The goal is a minimum direct gap of 5.4 eV, within 0.2 eV, and the candidates are 14 crystals of space group C2/m. Calculations with HSE06@PBE in GPAW 26.7.0 are done for one candidate at a time. The crystal structures had been relaxed with PBE before these calculations were run.

The known mean atomic mass of all candidates is listed below.

```
candidate	mean atomic mass (u)
CdPb5Se2S4	119.5
YTaO4	55.6
NaLaSn2O6	49.5
Cs4TlF5	83.1
LaLuTl2S4	106.4
Zr2PtSnS8	62.7
Li2AgF3	29.8
Pb6Te5O	158.1
Pb4TeS3	131.6
Sr2MgB2O6	28.8
Li2AgBr3	60.2
Mg2Al3GaO8	23.4
HfSiSn2O8	47.7
Li2AgCl3	38.0
```

The selection is guided by a trend seen in earlier results for crystals of space group C2/m: a higher mean atomic mass mostly comes with a smaller minimum direct gap. Starting with HfSiSn2O8, the calculated minimum direct gap is 3.9 eV. Since the value is too low, the next choice is Mg2Al3GaO8, with a lower mean atomic mass of 23.4 u. The result is 5.5 eV. The result lies within the tolerance, which makes this the crystal the search set out to find.